## Finding a crystal with a chosen elastic constant C44 among crystals of the NiAs type

Out of 12 crystals of the NiAs type, the goal is one with an elastic constant C44 of 27 GPa, within 4 GPa. Candidates are calculated one after another with PBEsol in the unnamed code.

Previous calculations have already provided the formation energy of all candidates, as shown here:

```
candidate  formation energy (eV/atom)
AuSi                            0.082
WN                             −0.028
SiSn                            0.315
NiSb                           −0.307
PdSb                           −0.453
AlI                            −0.066
NbN                            −1.319
ZrTe                           −0.942
NbCu                            0.583
InSn                            0.074
AuPb                           −0.073
SmY                             0.017
```

Earlier results for crystals of the NiAs type show that those with a higher formation energy mostly have a lower elastic constant C44. That is a useful guide when choosing the next candidate.

The calculation for ZrTe, the first candidate, gives 124 GPa. To bring the value down, the next candidate needs a higher formation energy. That is AuPb, with −0.073 eV/atom, which gives 26 GPa. So this crystal is the one, found after two runs.